## Which of the crystals that contain phosphorus meets the estimated Vickers hardness requirement

This memo describes a search among 10 crystals that contain phosphorus for a crystal whose estimated Vickers hardness is 4.7 GPa, within 0.1 GPa. Each candidate is calculated in turn with PBE+D3(BJ) in GPAW. From earlier calculations, the bulk modulus is already known for each candidate. The values are as follows.

| candidate | structure | bulk modulus (GPa) |
|---|---|---|
| Ga4As3P | P-43m | 73.3 |
| GaB3P4 | P-43m | 139.0 |
| InP | zinc blende | 66.0 |
| Al2AsP | R3m | 80.5 |
| In3AsP2 | I-4m2 | 62.5 |
| Al3As2P | P3m1 | 78.0 |
| GaIn3P4 | P-43m | 70.5 |
| Ga3As2P | P3m1 | 74.6 |
| GaP | zinc blende | 86.1 |
| Al3AsP2 | I-4m2 | 83.3 |

For crystals that contain phosphorus, earlier results indicate that the estimated Vickers hardness is mostly higher where the bulk modulus is higher. The choice of candidates follows this trend. The first candidate is Al2AsP, and its estimated Vickers hardness comes out at 6.6 GPa. That is too high. A candidate with a lower bulk modulus is needed, so GaIn3P4 (70.5 GPa) comes next and gives 5.3 GPa. A linear estimate from the last two results places the target near a bulk modulus of 65.9 GPa. The closest remaining candidate is InP (66.0 GPa), which gives 4.8 GPa. That value is close enough to 4.7 GPa, so this crystal is the one sought, found after three runs.